Here the goal is a minimum direct gap of 1.55 eV for AlGa2N3 (Immm), to within 0.02 eV, by adjusting the strain along [001] under uniaxial stress. I did the calculations with PBEsol in VASP 6.6.1. Keep in mind that I can only compute at -1, -0.5, 0, +0.5 and +1 %.

My first run was at 0 %, which gives 1.39 eV. That falls short of the target. With only one run the direction is unknown, so I checked −1 %, which gives 1.54 eV. That falls inside the tolerance, and the search took two runs in total.